For In2Au (antifluorite), we search for the strain along [001] under uniaxial stress that gives a uniaxial stress of 0.100 GPa within 0.020 GPa, using PBEsol in GPAW. For this question, the data set offers runs at -1, -0.5, +0.5 and +1 % and nowhere else.

A first run at -0.5 % returns -0.097 GPa. So far the result is too low. Because more stretching needs more tensile stress, the next run uses +1 % and obtains 0.234 GPa. A straight line through the two latest runs hits the target at roughly +0.39 %. At +0.5 %, the nearest available setting, the result is 0.095 GPa. This meets the target. The answer is +0.5 %, which gives 0.095 GPa.